From a set of 10 crystals with the wurtzite structure, a crystal with an effective electron mass of 0.441 mₑ, within 0.008 mₑ, is to be found by successive mBJ calculations with VASP. The geometries used here were obtained from an earlier relaxation with PBEsol.

For each candidate, the minimum direct gap obtained in earlier calculations is summarised in the table below.

| candidate | minimum direct gap (eV) |
|---|---|
| BP | 3.59 |
| CdS | 2.74 |
| CdSe | 2.02 |
| GaN | 3.12 |
| BN | 9.67 |
| ZnSe | 2.92 |
| BAs | 2.75 |
| AlN | 5.35 |
| ZnS | 3.89 |
| InP | 1.71 |

For crystals with the wurtzite structure, it is known from earlier results that the effective electron mass is mostly larger where the minimum direct gap is larger. This relation is applied when candidates are chosen.

For ZnSe, chosen as the starting candidate, the effective electron mass is found to be 0.195 mₑ. The result lies below the target, and the next candidate is therefore AlN, whose minimum direct gap is larger at 5.35 eV. A value of 0.337 mₑ is obtained. Since this result is too low, a crystal with a larger minimum direct gap is selected next: BN, with 9.67 eV, which gives 0.438 mₑ. This result is within the tolerance, so this crystal was identified as the one sought.